A worked search: effective hole mass across crystals of four elements

Here we search among crystals. There are 11 crystals of four elements to choose from. We want an effective hole mass of 0.257 mₑ (within 0.040 mₑ). Each calculation uses VASP 6.6.1 with PBEsol and covers one candidate.

Each candidate's minimum direct gap is known from earlier calculations. The table lists them.

| candidate | minimum direct gap (eV) |
|---|---|
| Ca2Zn2SeS3 (P3m1) | 1.437 |
| La3YSc4O12 (Im-3m) | 2.598 |
| MgCd2Se2S (Cmc2_1) | 1.372 |
| Ba3ZrHf2O9 (P-3m1) | 3.559 |
| Na3Li3I2Cl4 (P2/m) | 2.957 |
| ScAl2BiO6 (R32) | 2.477 |
| MgZn3Se2S2 (P3m1) | 1.476 |
| BeCd2HgTe4 (Pmm2) | 0.587 |
| Zn3CdSe2S2 (Cmm2) | 1.213 |
| MgZnAs2O7 (C2) | 2.717 |
| Al3BAs2P2 (P3m1) | 0.584 |

Among crystals of four elements, a larger minimum direct gap mostly goes with a larger effective hole mass. This guides our choice.

We begin with La3YSc4O12. Its calculated effective hole mass is 0.700 mₑ. Above the target, so the next candidate should have a smaller minimum direct gap. ScAl2BiO6, at 2.477 eV, gives 1.202 mₑ. ScAl2BiO6 did not behave as the rule of thumb predicts. Its result lies further from the target. So more than the minimum direct gap is at play. On to the next step. Since the value exceeds the target, the next candidate should have a smaller minimum direct gap. This is MgZn3Se2S2, at 1.476 eV, which yields 0.407 mₑ. Draw a straight line through the last two results. It puts the target at a minimum direct gap of about 1.287 eV. Of the candidates left, Zn3CdSe2S2 comes nearest, at 1.213 eV. It gives 0.274 mₑ. We have found the crystal we were looking for. The search is over.